Searching crystals of space group P6_3/mmc for a target effective hole mass

Which of 8 crystals of space group P6_3/mmc has an effective hole mass of 2.654 mₑ, to within 0.010 mₑ? Calculations with PBE+D3(BJ) in GPAW, one candidate at a time, answer this. The band gap of each candidate is already known from earlier calculations and is listed below.

| candidate | band gap (eV) |
|---|---|
| WMo3S8 | 0.8 |
| MoSe2 | 0.7 |
| NaS | 1.3 |
| WS2 | 0.9 |
| Na3Sb | 0.6 |
| LiO | 2.2 |
| WSe2 | 0.9 |
| MoS2 | 0.8 |

For crystals of space group P6_3/mmc, previous results suggest that the effective hole mass is usually larger when the band gap is larger. This steers the search.

We start with NaS, which gives 0.925 mₑ.

This is below the target, so we move to a crystal with a larger band gap, namely LiO (2.2 eV), which gives 2.658 mₑ.

That matches the target of 2.654 mₑ, and the search stops after two runs.